Setting pressure so that Sb4P3I3 (Pm) has the wanted lattice parameter c

Search over pressure for Sb4P3I3 (Pm): the lattice parameter c should come to 12.03 Å within 0.02 Å. Calculations: PBEsol, VASP 6.6.1. The available settings are 0, 1, 2, 3 and 4 GPa, and no runs can be made at other values.

First run at 4 GPa: 11.89 Å. The value so far is too low. Since pressure usually shortens the lattice parameters, the next setting is 2 GPa, which gives 12.11 Å.

On a straight line through the last two runs, the target falls at about 2.7 GPa. The run at 3 GPa, closest to that, gives 11.99 Å. The search ends without a match. 2 GPa and 3 GPa are neighbours among the available settings, and their results bracket 12.03 Å without either falling within the tolerance. Closest is 3 GPa, with 11.99 Å. Linear interpolation puts the target at about 2.7 GPa.